**Screening crystals of space group R3m by volume per atom**

This section looks for a volume per atom of 11.7 Å³ among 12 crystals of space group R3m, with a tolerance of 0.9 Å³. Calculations use PBE in GPAW and are done one by one.

Known values of the mean atomic mass for all candidates:

| candidate | mean atomic mass (u) |
|---|---|
| SnGeSiC | 58 |
| NaSbTeSe | 88 |
| InAlSb2 | 96 |
| WSiC2 | 59 |
| AlAuTeS | 96 |
| LiGaAsI | 70 |
| BePbAs2 | 92 |
| HfWCN | 97 |
| ZnSiSbAs | 73 |
| NbVBC | 42 |
| HfCrCN | 64 |
| Cs4PbTeC | 125 |

Earlier results for crystals of space group R3m show that those with a higher mean atomic mass mostly have a larger volume per atom. This guides the choice. First candidate: InAlSb2. Result: 32.9 Å³. The value is above the target, so we pick a lower mean atomic mass. WSiC2 has 59 u and gives 11.8 Å³. That is within the tolerance, so this crystal is the one sought. The search took two runs.